The goal here is to find, among 13 crystals of space group R-3c, one with a shear modulus of 80.88 GPa, within 4.00 GPa. Candidates were calculated one after another with MACE-MPA-0+D3(BJ) in MACE. Previous calculations already provide the formation energy for all candidates. They are collected in the table.

```json
[
  {"candidate": "Rb3AuO2", "formation energy (eV/atom)": -1.0985},
  {"candidate": "Lu2O3", "formation energy (eV/atom)": -3.9202},
  {"candidate": "ZnCS3", "formation energy (eV/atom)": -0.0958},
  {"candidate": "LiBiO3", "formation energy (eV/atom)": -1.4319},
  {"candidate": "NaPO3", "formation energy (eV/atom)": -1.8999},
  {"candidate": "MgSiO3", "formation energy (eV/atom)": -2.7567},
  {"candidate": "TaCuO3", "formation energy (eV/atom)": -2.1463},
  {"candidate": "ZnSe3C", "formation energy (eV/atom)": 0.2218},
  {"candidate": "LaAlO3", "formation energy (eV/atom)": -3.5835},
  {"candidate": "AlInO3", "formation energy (eV/atom)": -2.4515},
  {"candidate": "MgGeO3", "formation energy (eV/atom)": -2.2106},
  {"candidate": "Y2O3", "formation energy (eV/atom)": -3.7464},
  {"candidate": "ScInO3", "formation energy (eV/atom)": -2.6486}
]
```

Earlier results for crystals of space group R-3c show that those with a higher formation energy mostly have a lower shear modulus. This guides the choice of the next candidate.

The search begins with TaCuO3, which gives 69.66 GPa. That is too low, so a crystal with a lower formation energy comes next: ScInO3, with a formation energy of −2.6486 eV/atom. It gives 47.84 GPa. With ScInO3 the value went the wrong way, contrary to the rule of thumb. Clearly the formation energy does not decide everything, and the search goes on. Since the value is too low, the next candidate should have a lower formation energy. That is Lu2O3, at −3.9202 eV/atom, and it yields 81.73 GPa. The search is finished: this is the crystal that was sought, found after three runs.